# SiGe2Sn (P6_3mc): adjusting thickness of a hydrogen-capped film with (10-10) faces to reach a target electron affinity

This search concerns SiGe2Sn (P6_3mc): which thickness of a hydrogen-capped film with (10-10) faces gives an electron affinity of 3.59 eV, within 0.02 eV? Each run is a PBE calculation in VASP 6.6.1. The crystal structures had been relaxed with PBEsol before these calculations. We can only run the calculations at 3.6, 7.1, 10.7 and 14.3 Å.

The search opens with a run at 14.3 Å, which gives 3.98 eV.

The value from the first run, made at the extreme setting, is too high. With only one direction left, we take 10.7 Å next. The result is 3.92 eV.

This moved in the right direction, though not far enough. The next run is further on, at 3.6 Å, and gives 3.60 eV.

This is within the tolerance, so the search ends here.